Which of 9 crystals of three elements has a minimum direct gap of 4.57 eV, within 0.10 eV? We calculated the minimum direct gap one candidate at a time with PBE0 in PySCF. All structures were relaxed with r2SCAN before these calculations.

The mean atomic mass, already known for every candidate, is listed below.

```
candidate	structure	mean atomic mass (u)
CsAu3Te2	P-3m1	163
Al2GaAs3	P3m1	58
LiScS2	P3m1	29
Ga3As2P	I-4m2	65
HfSnO4	P-4m2	60
Si3Ge4Sn	Pmm2	62
Pb3Te2Se	P-3m1	159
Al2InSb3	I-4m2	89
RbLiSe	half-Heusler	57
```

For crystals of three elements, earlier results show a smaller minimum direct gap mostly where the mean atomic mass is higher, so this trend guides the search. For Al2InSb3, the first candidate, the minimum direct gap is 2.04 eV. As this falls short of the target, we moved to LiScS2, a crystal with a lower mean atomic mass (29 u), which gives 4.50 eV. That is close enough to the target, 4.57 eV, and the search ends with this crystal after two runs.